Target electron affinity within films with (11-20) faces

Among 9 films with (11-20) faces, one with an electron affinity of 1.6 eV is sought. The tolerance is 0.1 eV. Calculations run one by one with VASP 6.6.1 and PBE+D3(BJ). These calculations start from structures relaxed with PBEsol. Earlier calculations provide the band gap for all candidates. The table gives them.

| candidate | crystal structure | film | band gap (eV) |
|---|---|---|---|
| Al2BiAs(11-20) | R3m | 8.5 Å | 0.645 |
| Zn2SeS(11-20) | R3m | 7.8 Å | 2.244 |
| La2SO2(11-20) | P-3m1 | 8.0 Å | 2.560 |
| SnC(11-20) | wurtzite | 7.1 Å, H-capped | 2.604 |
| Al3AsP2(11-20) | P3m1 | 3.9 Å | 2.117 |
| AlInAsP(11-20) | P3m1 | 8.2 Å | 1.665 |
| Ga2InSb2As(11-20) | P3m1 | 8.6 Å | 0.728 |
| Zn3BeSeS3(11-20) | R3m | 9.4 Å | 2.503 |
| CsKBr2(11-20) | P-3m1 | 7.1 Å | 3.841 |

For films with (11-20) faces, the band gap and the electron affinity tend to move in opposite directions. A larger band gap usually means a smaller electron affinity. The search uses this pattern.

The first candidate is Ga2InSb2As(11-20). Its electron affinity comes out as 3.9 eV.

This is above the target. The next candidate should have a larger band gap. The choice is SnC(11-20) (2.604 eV), which gives 2.2 eV.

The target is lower. Hence CsKBr2(11-20) is tried, whose band gap is larger at 3.841 eV. Its value is 1.6 eV.

This crystal meets the target of 1.6 eV. The search ends here.